Among 11 crystals that contain rhenium, I looked for one with a formation energy of -0.8793 eV/atom, within 0.0200 eV/atom, calculating the formation energy with PBE+D3(BJ) in GPAW 26.7.0 for one candidate at a time.

The table below lists the mean nearest-neighbour distance of each candidate, as known from earlier calculations.

| candidate | structure | mean nearest-neighbour distance (Å) |
|---|---|---|
| ReSn3Se2S6 | P3m1 | 2.5819 |
| ReSeS | P6_3mc | 2.4354 |
| Nb3ReSe4S4 | P3m1 | 2.4964 |
| TaReS4 | P-6m2 | 2.4254 |
| TaReSe2S2 | P3m1 | 2.4678 |
| Re2WMoTe8 | Pm | 2.6918 |
| TiReSe4 | P-6m2 | 2.5327 |
| ReMo3Te4S4 | Pm | 2.4944 |
| TaReW2S8 | P-6m2 | 2.4171 |
| NbReTe2S2 | P-6m2 | 2.5874 |
| ReMo2SnS8 | P3m1 | 2.4436 |

In earlier results for crystals that contain rhenium, the mean nearest-neighbour distances and formation energies mostly rise together, a larger mean nearest-neighbour distance going with a higher formation energy. I used this when choosing among the candidates. The search began with TaReSe2S2, which gave -0.6417 eV/atom. That is too high, so I took a crystal with a smaller mean nearest-neighbour distance next: TaReW2S8, with a mean nearest-neighbour distance of 2.4171 Å. It gave -0.8703 eV/atom. That result identifies the crystal I was looking for, and no further candidates were examined.